Calculations with r2SCAN in VASP 6.6.1 are used to find which of 11 crystals with the cubic Laves structure has a maximum zone-centre phonon frequency without LO shift of 213.9 cm⁻¹. Candidates are taken one by one, and a deviation of up to 5.0 cm⁻¹ is accepted. For each candidate, the volume per atom is already known from previous calculations. The table lists these values.

```
candidate,volume per atom (Å³)
YIr2,17.9
SrIr2,19.1
BaAl2,25.6
SrRh2,19.0
ZrTa2,20.2
CdPd2,17.2
YNi2,15.1
SrPt2,20.0
CaRh2,17.7
ZrMo2,18.3
ZrV2,16.4
```

The search relies on a trend seen in earlier results for crystals with the cubic Laves structure. Those with a larger volume per atom mostly have a lower maximum zone-centre phonon frequency without LO shift.

1. First comes SrIr2, with a maximum zone-centre phonon frequency without LO shift of 188.3 cm⁻¹.
2. That is too low, so the next candidate has a smaller volume per atom: CaRh2, with 17.7 Å³. It gives 259.7 cm⁻¹.
3. A straight line through the last two results puts the target at a volume per atom of about 18.6 Å³. Of the remaining candidates, ZrMo2 comes nearest, with 18.3 Å³, and gives 325.6 cm⁻¹.
4. Contrary to the rule of thumb, ZrMo2 takes the value away from the target. So the volume per atom does not settle everything. The search proceeds. Since the value is too high, SrRh2 is chosen next for its larger volume per atom, 19.0 Å³. It gives 214.0 cm⁻¹.

This crystal is the one that was looked for, and the search ends after four runs.